Task: find the biaxial strain in the (10-10) plane at which the Fermi velocity of MnTe (wurtzite) reaches 1.453 ×10⁵ m/s, within 0.008 ×10⁵ m/s. Calculations use LDA in GPAW 26.7.0. Prior to these calculations, all structures had been relaxed with PBEsol. Runs can only be made at the following settings: -1, 0, +1 and +2 %.

The first run, at 0 %, gives 1.405 ×10⁵ m/s. The result lies below the target. A second run at +2 % is made to find the direction and yields 1.292 ×10⁵ m/s.

By a linear estimate the target lies at about -0.8 %. The nearest setting, -1 %, is run next and gives 1.454 ×10⁵ m/s. This is within tolerance of the target, and the search ends.